The aim is to find, among 15 crystals that contain aluminium, one with a maximum zone-centre phonon frequency without LO shift of 729 cm⁻¹ ± 20 cm⁻¹. Candidates are calculated one by one with SevenNet-l3i5 in SevenNet.

The mean nearest-neighbour distance of each candidate is known from earlier calculations:

```json
[
  {"candidate": "LaScTiAlO6", "structure": "R3", "mean nearest-neighbour distance (Å)": 2.00},
  {"candidate": "Al5Sb3As2", "structure": "I-4m2", "mean nearest-neighbour distance (Å)": 2.60},
  {"candidate": "Al4TeSeO4", "structure": "Cmmm", "mean nearest-neighbour distance (Å)": 2.16},
  {"candidate": "Cs4NbAlBr12", "structure": "R-3m", "mean nearest-neighbour distance (Å)": 2.80},
  {"candidate": "NbAl4Mo", "structure": "F222", "mean nearest-neighbour distance (Å)": 2.69},
  {"candidate": "YScAl2O6", "structure": "Imm2", "mean nearest-neighbour distance (Å)": 1.96},
  {"candidate": "Ti4Cr2AlSn", "structure": "R-3m", "mean nearest-neighbour distance (Å)": 2.65},
  {"candidate": "AlCuGeAs2", "structure": "Pmmm", "mean nearest-neighbour distance (Å)": 2.58},
  {"candidate": "Al4CuAg", "structure": "P4/mmm", "mean nearest-neighbour distance (Å)": 2.54},
  {"candidate": "Y2AlRe2Sb", "structure": "Amm2", "mean nearest-neighbour distance (Å)": 2.76},
  {"candidate": "Al2GaInO6", "structure": "P-3m1", "mean nearest-neighbour distance (Å)": 1.93},
  {"candidate": "Al2SnPbO6", "structure": "R32", "mean nearest-neighbour distance (Å)": 2.00},
  {"candidate": "AlIn2B2P5", "structure": "Cm", "mean nearest-neighbour distance (Å)": 2.11},
  {"candidate": "Al3GaIn2Sb3As3", "structure": "Cm", "mean nearest-neighbour distance (Å)": 2.59},
  {"candidate": "AlAgAu", "structure": "R3m", "mean nearest-neighbour distance (Å)": 2.66}
]
```

The choice is guided by earlier results for crystals that contain aluminium. In these, the maximum zone-centre phonon frequency without LO shift is mostly lower where the mean nearest-neighbour distance is larger.

First candidate: Al4TeSeO4. Result: 671 cm⁻¹.

To bring the value up, a crystal with a smaller mean nearest-neighbour distance is chosen. This is AlIn2B2P5 (2.11 Å), which gives 723 cm⁻¹.

This is the crystal sought. The search ends after two runs.